How the strain along [11-20] under uniaxial stress changes the volume per atom of Mo2TeSeS2 (P3m1)

Our task concerns Mo2TeSeS2 (P3m1). We look for the strain along [11-20] under uniaxial stress at which its volume per atom is 20.37 Å³, within 0.03 Å³. The calculations use PET-MAD-S 1.6+D3(BJ) and run in UPET 0.3.1. Keep in mind that only a few settings are available. They are -2, -1, 0, +1 and +2 %.

At 0 %, the first calculation yields 20.10 Å³.

The current value is too low. Here the physics helps, since stretching a crystal usually gives it more volume. The next setting is therefore +1 %. It gives 20.24 Å³.

Draw a straight line through the last two runs. It reaches the target at about +1.9 %. The nearest available setting is +2 %, which gives 20.38 Å³.

The result is close enough to the target of 20.37 Å³. We can stop the search now.